## A step-by-step search among crystals that contain boron for a target transverse speed of sound

We have 8 crystals that contain boron. We want one with a transverse speed of sound of 2.467 km/s, give or take 0.100 km/s. Each candidate is calculated separately with MACE-MPA-0 in MACE.

For each candidate, the volume per atom has been calculated before. These values are collected below.

```
candidate  structure  volume per atom (Å³)
AlBSbAs           Pm                  20.9
Al2InBAs4         Cm                  22.6
AlB2PN2        I-4m2                   9.3
Zr2BC         P4/mmm                  14.0
Ti2InB      P6_3/mmc                  16.0
CrFeB8          P2/m                   7.3
ThB2C           R-3m                  12.5
Al2GaBSb4       Pmm2                  26.8
```

Here is a useful pattern from earlier results. Among crystals that contain boron, the transverse speed of sound is mostly lower when the volume per atom is larger. This guides the search. First we calculate ThB2C. The result is 3.204 km/s. The result is above what we want. We turn to Ti2InB, which has a larger volume per atom of 16.0 Å³. Its calculation gives 3.113 km/s. This result is too high. So we pick a crystal with a larger volume per atom. We choose Al2InBAs4, whose volume per atom is 22.6 Å³. It gives 2.535 km/s. That is a match. The crystal meets the target of 2.467 km/s, and the search ends after three runs.